Finding the biaxial strain in the (0001) plane that brings Mg4TeSe3 (R3m) to a chosen mean nearest-neighbour distance

To find where the mean nearest-neighbour distance of Mg4TeSe3 (R3m) comes to 2.5789 Å, within 0.0008 Å, we vary the biaxial strain in the (0001) plane and calculate each setting with LDA in CP2K. Each candidate setting must come from this list: -3, -2, -1 and 0 %.

The search opens at -3 % with a result of 2.5674 Å. The value so far is too low. Since stretching a crystal usually moves its atoms apart, the next run moves to -1 %, which gives 2.5787 Å. This result lies close enough to the target of 2.5789 Å, and the search ends after two runs.